### Search over strain along [001] under uniaxial stress for a target mean nearest-neighbour distance of CdGeS2 (I4/mcm)

The question addressed is at which strain along [001] under uniaxial stress the mean nearest-neighbour distance of CdGeS2 (I4/mcm) reaches 2.4633 Å, within 0.0010 Å. This is answered by PBE+D3(BJ) calculations in CP2K. For this question, results can be obtained at 0, +0.75, +1.5 and +2.25 % only.

A first run was made at +2.25 %, giving 2.4807 Å.

It is known that stretching a crystal usually moves its atoms apart. As the current value is too high, +1.5 % is chosen for the next run, and a value of 2.4717 Å is obtained.

A straight line through the last two runs reaches the target at about +0.80 %. The nearest available setting, +0.75 %, was run next and gave 2.4631 Å.

With 2.4631 Å at +0.75 %, the target is reached within the tolerance after three runs.